Calculations with PBEsol in SIESTA are carried out at several values of the share of P replaced by As until the band gap of ZrP2S6 (P4_2/m) lies within 0.04 eV of 0.73 eV. The crystal structures had previously been relaxed with PBE. Runs can be performed only at 0, 25, 50, 75 and 100 %.

The initial run is made at 25 % and gives 1.19 eV. Since the result is too high and its trend with the setting is not yet known, a further run follows at 50 %, with 1.10 eV. Since the last step helped but fell short, the setting is taken further, to 75 %, where the result is 0.85 eV. The previous step moved towards the target without reaching it. Continuing to 100 % yields 0.74 eV. The result meets the target within the tolerance, and the search stops here, after four runs.